Selecting from crystals that contain oxygen by mean nearest-neighbour distance

Among 14 crystals that contain oxygen, we look for a mean nearest-neighbour distance of 1.96 Å, to within 0.02 Å, running r2SCAN+rVV10 in the unnamed code for one candidate after another.

For guidance, the known mean atomic mass of each candidate appears in the following table.

\begin{tabular}{lrr}
\hline
candidate & structure & mean atomic mass (u) \\
\hline
SrBiSbO6 & P312 & 57 \\
Ca2PbO4 & Pbam & 50 \\
NaSrLaTi4PbO12 & P-42m & 42 \\
SiGeN2O & Cm & 29 \\
Li2TaNbO6 & C2/c & 38 \\
CaNiO2 & Cmcm & 33 \\
PdN2O6 & P2\_1/c & 26 \\
NbNiO4 & P2/c & 36 \\
AlGa3O6 & R3 & 33 \\
Sr3Ta2NbO9 & P-3m1 & 57 \\
Zr4C3O & Cmmm & 52 \\
SrCu2O2 & I4\_1/amd & 49 \\
WMoO4 & P-6m2 & 57 \\
Ca4TaNbAl2O12 & I4/mmm & 34 \\
\hline
\end{tabular}

For crystals that contain oxygen, a higher mean atomic mass has mostly gone with a larger mean nearest-neighbour distance in earlier results. The choice is guided by that.

For SiGeN2O, the first candidate, the mean nearest-neighbour distance is 1.70 Å. Below target, so the search moves to a higher mean atomic mass: NaSrLaTi4PbO12 at 42 u gives 2.08 Å. Drawing a straight line through the last two points suggests a mean atomic mass of roughly 38 u, so Li2TaNbO6 (38 u) is next. It gives 1.98 Å. This crystal is the one sought, matching 1.96 Å. The search ends after three runs.